The question is which of 12 crystals of four elements has an effective hole mass of 0.306 mₑ, within 0.040 mₑ. The effective hole mass is calculated for one candidate at a time with PBEsol in Quantum ESPRESSO.

The table below lists the band gap for each candidate, taken from earlier calculations.

| candidate | structure | band gap (eV) |
|---|---|---|
| YSc4InN6 | P2/m | 0.440 |
| CaTi2PbO6 | R3m | 2.432 |
| ScAlIn2As4 | P3m1 | 0.506 |
| Y2ScInN4 | P4mm | 0.340 |
| Zn2CdBr4F2 | I4/mmm | 1.450 |
| Cd6TeSe3S2 | C2 | 0.511 |
| ScAl2InN4 | Cm | 2.039 |
| HfSnPb2O6 | P4mm | 2.377 |
| ScGaB2N4 | P-42m | 2.239 |
| Mg2Zn3CdS6 | P31m | 2.114 |
| Tl2SnPbI6 | P4/mmm | 0.443 |
| KAl2TlH8 | Cmmm | 1.270 |

Guiding the choice is a trend seen in earlier results for crystals of four elements, where a larger band gap mostly goes with a larger effective hole mass.

1. For ScAlIn2As4, the first candidate, the effective hole mass comes out as 0.188 mₑ.
2. Since the result is below the target, the next candidate has a larger band gap. The choice is KAl2TlH8 (1.270 eV), which gives 0.316 mₑ.

Here the search stops, since this crystal meets the target within the tolerance.